At what strain along [100] under uniaxial stress does the mean nearest-neighbour distance of WSi2 (I4/mmm) reach 2.6145 Å, within 0.0006 Å? Calculations with MACE-MPA-0 in MACE are used to answer this. The available settings are limited to -3, -2, -1 and 0 %.

We start at −3 %, which gives 2.6054 Å.
Given that stretching a crystal usually moves its atoms apart and that the present value is too low, the next run uses −2 %. Its result is 2.6100 Å.
From a linear estimate through the last two points, the target lies at about −1.0 %. The run at the nearest available setting, −1 %, gives 2.6142 Å.
The result lies within the tolerance, so the search stops here.